## Si5Ge3Sn2 (Cm): setting the lattice parameter b by way of the share of Ge replaced by C

The question here is at which share of Ge replaced by C the lattice parameter b of Si5Ge3Sn2 (Cm) reaches 3.912 Å, within 0.030 Å, and we answer it with MACE-MPA-0 calculations in MACE. What we have to work with is a fixed set of settings, namely 0, 33.3, 66.7 and 100 %.

The first run is at 100 %, and it comes out at 3.509 Å.
An extreme setting was tried first, and its value is too low. The search therefore moves to the remaining side, starting with 33.3 %, which yields 3.893 Å.
That is within the tolerance of the target, so the search stops here.